Among 15 point defects in crystals that contain silicon, we want one with a maximum gap near the Fermi level of 2.4 eV, accepting a deviation of up to 0.2 eV. The candidates are run one by one with HSE06 in the unnamed code. The table below lists the distance to the site's neighbours of each candidate, taken from earlier calculations.

```
candidate      crystal structure                      defect  mean distance to neighbours (Å)
Si                          Cmcm  Co-doped, cell of 60 atoms                           2.3354
ZrSiO4                  I4_1/amd   S-doped, cell of 48 atoms                           1.9979
CdSiSnO5                    C2/c  In-doped, cell of 32 atoms                           2.0142
SrCu2SiS4                  I-42m  Ge-doped, cell of 32 atoms                           2.2067
MgSiN2                    Pna2_1                    6.25% Se                           2.3372
TiFe4Si3                  P4/mmm  Ge-doped, cell of 32 atoms                           2.3921
Y2Si2O7                   P2_1/m   H-doped, cell of 44 atoms                           1.7457
Ag2HgSiTe2Se2                 C2  Au-doped, cell of 32 atoms                           2.6994
Ba3SiO5                   I4/mcm   S-doped, cell of 36 atoms                           2.1092
SiC2N4                     Pn-3m  Ge-doped, cell of 56 atoms                           1.6173
SiGe9                        I-4  Sn-doped, cell of 40 atoms                           2.5935
SiSn6O8                    F-43m                    16.7% Ge                           1.8673
SiS2                           –             4.17% Ga, sheet                           2.4137
In2Si2O7                   Fd-3m  Ge-doped, cell of 44 atoms                           1.8785
CdSiP2                     I-42d  Au-doped, cell of 40 atoms                           2.4581
```

Earlier results for point defects in crystals that contain silicon show that those with a larger distance to the site's neighbours mostly have a smaller maximum gap near the Fermi level. We use this to guide the choice of candidates.

For the first candidate, S-doped Ba3SiO5, the result is 5.0 eV.

The result is above the target, which points to a crystal with a larger distance to the site's neighbours. Next is Sn-doped SiGe9 (2.5935 Å), giving 0.8 eV.

A straight line through the last two results puts the target at a distance to the site's neighbours of about 2.4090 Å. Of the remaining candidates, SiS2 with 4.17% Ga (2.4137 Å) comes nearest, and it gives 1.9 eV.

From a linear estimate through the last two points, the target corresponds to a distance to the site's neighbours near 2.3320 Å. The closest candidate left is Co-doped Si, at 2.3354 Å, which yields 0.5 eV.

This is a step away from the target. Co-doped Si does not follow the rule of thumb, so the distance to the site's neighbours cannot be the whole story. Since the value is too low, we picked Ge-doped SrCu2SiS4, which has a smaller distance to the site's neighbours of 2.2067 Å. The result is 2.4 eV.

This time the result is within the tolerance: Ge-doped SrCu2SiS4 has 2.4 eV, found after five runs.